Selecting crystals of four elements by electronic permittivity

Which of 15 crystals of four elements has an electronic permittivity of 6.838, within 0.300? The electronic permittivity is calculated with PBE+D3(BJ) in VASP, one candidate at a time. For each candidate, the band gap is known from earlier calculations:

```
candidate   structure  band gap (eV)
SiGe3C2O4          C2           1.71
In2BrClO2        Pmm2           2.09
YBiTeO2          I4mm           0.92
LaY3I4O4         I4mm           3.40
Sb2S2IBr       Pmn2_1           1.70
Bi4BrCl3O4       I4mm           2.47
MgCdH4O4         C2/m           2.45
SiGeCO2        C222_1           2.12
NbAlBr2N2          Pm           1.04
Cs2CaH2Cl2     P4/mmm           3.73
LiS2ClO2         Imm2           1.93
Sb2IBrO2         P4mm           1.24
MgAl2Se2S2       R-3m           2.32
TiSnN2Cl2        Pmm2           1.38
LuScI2O2         P4mm           2.08
```

The candidates are crystals of four elements. Earlier results for crystals of four elements indicate that a larger band gap mostly comes with a lower electronic permittivity, and this guides which candidate is tried.

1. The first candidate is SiGeCO2, with an electronic permittivity of 4.386.
2. The result falls short of the target. Next is TiSnN2Cl2, whose band gap is smaller at 1.38 eV, and it gives 7.074.

The search stops here, since this crystal meets the target. Total: two runs.